### Search over biaxial strain in the (001) plane for a given mean nearest-neighbour distance of TaAlPb2O6 (P4/mmm)

This part of the data set records a search for the biaxial strain in the (001) plane that brings the mean nearest-neighbour distance of TaAlPb2O6 (P4/mmm) to 2.084 Å, to within 0.001 Å, using calculations with r2SCAN in VASP. The settings available for runs are -1, -0.5, 0, +0.5 and +1 %, and each run uses exactly one of them.

At 0 %, the starting point, the calculation yields 2.087 Å. The value so far was too high, and since stretching a crystal usually moves its atoms apart, the search moved to −0.5 %, which gave 2.084 Å. That result lies close enough to the target of 2.084 Å, and no further runs were needed.